Which biaxial strain in the (100) plane puts the mean nearest-neighbour distance of Si6GeC7 (I-4m2) at 1.8903 Å, within 0.0020 Å? Calculations with PBE in VASP settle it. Runs are only available at -3, -2, -1 and 0 %.

I started at 0 % and got 1.9045 Å. The value is too high, and since stretching a crystal usually moves its atoms apart, the next run uses −1 %. It gives 1.8902 Å. That is within the tolerance, so the search stops here.